Crystals that contain niobium: a search by bulk modulus

Goal: a bulk modulus of 135 GPa, within 5 GPa. Candidates: 10 crystals that contain niobium. Method: PET-MAD-S 1.6 in UPET, one candidate per run.

The formation energy of every candidate is known from earlier calculations. Here they are.

<table>
<tr><th>candidate</th><th>formation energy (eV/atom)</th></tr>
<tr><td>HfTa2Nb2C5 (R-3m)</td><td>−0.81</td></tr>
<tr><td>NbIr3 (Cu3Au type)</td><td>−0.67</td></tr>
<tr><td>Ta5NbN3 (Cm)</td><td>−1.06</td></tr>
<tr><td>NbMoSi3C5 (Cm)</td><td>0.13</td></tr>
<tr><td>HfNbVN3 (I4mm)</td><td>−1.43</td></tr>
<tr><td>TiTa2NbC4 (P2/m)</td><td>−0.83</td></tr>
<tr><td>Ta7Nb (Im-3m)</td><td>0.00</td></tr>
<tr><td>NbAu3 (P4/mmm)</td><td>−0.11</td></tr>
<tr><td>TiTaNbN3 (Pmm2)</td><td>−1.54</td></tr>
<tr><td>Ta3Nb3C2N (P3)</td><td>−0.79</td></tr>
</table>

The rule for crystals that contain niobium is simple. A higher formation energy mostly comes with a lower bulk modulus. So formation energy guides the search. Start with Ta5NbN3. The result is 239 GPa. The result is above the target. We pick a crystal with a higher formation energy. This is Ta7Nb, at 0.00 eV/atom. It gives 132 GPa. This crystal fits. The search stops here.